We search for the strain along [110] under uniaxial stress that brings the density of W (Pm-3n) to 19.15 g/cm³ within 0.01 g/cm³, using PBEsol in VASP. The setup permits calculations at -1.5, -1, -0.5 and 0 % and at no other settings.

Starting at 0 %, the result is 19.11 g/cm³. The current result is too low, and stretching a crystal usually lowers its density. The search therefore tries -1 % next and obtains 19.18 g/cm³. A linear estimate from the last two results points to roughly -0.57 %, so the next run goes to -0.5 %, the closest available setting, and returns 19.15 g/cm³. This is close enough to 19.15 g/cm³ to meet the tolerance, so no further runs follow.